For W (bcc), the biaxial strain in the (001) plane is sought at which the Fermi velocity equals 8.49 ×10⁵ m/s within a tolerance of 0.01 ×10⁵ m/s. The Fermi velocity is calculated with PBEsol using the unnamed plane-wave code. Calculations are available only at -3, -2, -1 and 0 %.

The first run, at -3 %, gives 8.54 ×10⁵ m/s.

A value that is too high at the very edge of the range leaves only one direction open. Accordingly, -2 % is tried next, with a result of 8.48 ×10⁵ m/s.

This is within the tolerance of the target, and the search ends here.

Interpolated between the calculated points, exactly 8.49 ×10⁵ m/s would be attained at about -2.17 %.